Candidates from crystals of space group Pm-3m with a target elastic constant C44

Among 14 crystals of space group Pm-3m, an elastic constant C44 of 45.10 GPa (tolerance 3.00 GPa) is sought. Each candidate is calculated in turn with SevenNet-l3i5 using SevenNet.

Candidates and their mean nearest-neighbour distance, from prior calculations:

```
candidate  mean nearest-neighbour distance (Å)
Zr3NbN4                                 2.2865
Ti3NbN4                                 2.1550
Fe4N                                    2.0026
Ta3AlC                                  2.3073
Cd3SiO                                  2.4710
VAl3N                                   2.1709
Ca3ZnO4                                 2.3646
Ti4C3N                                  2.1619
Sc3InN                                  2.4230
La3InO                                  2.7689
Hf3InN4                                 2.2931
Mg3SnO                                  2.3398
Ca3PbO                                  2.6426
Hf3NbN4                                 2.2564
```

Earlier results for crystals of space group Pm-3m show that those with a larger mean nearest-neighbour distance mostly have a lower elastic constant C44. This guides the choice.

1. The first candidate is Cd3SiO, with a calculated elastic constant C44 of 2.29 GPa.
2. This is too low, so the next candidate has a smaller mean nearest-neighbour distance: Hf3NbN4, with 2.2564 Å. It gives 72.68 GPa.
3. Linear estimate: mean nearest-neighbour distance about 2.3405 Å. Nearest remaining candidate: Mg3SnO, at 2.3398 Å. Result: 32.34 GPa.
4. The straight line through the last two results reaches the target at a mean nearest-neighbour distance of about 2.3134 Å, and Ta3AlC (2.3073 Å) is closest among those left. It gives 42.71 GPa.

This crystal meets the criterion, so no further candidates are checked.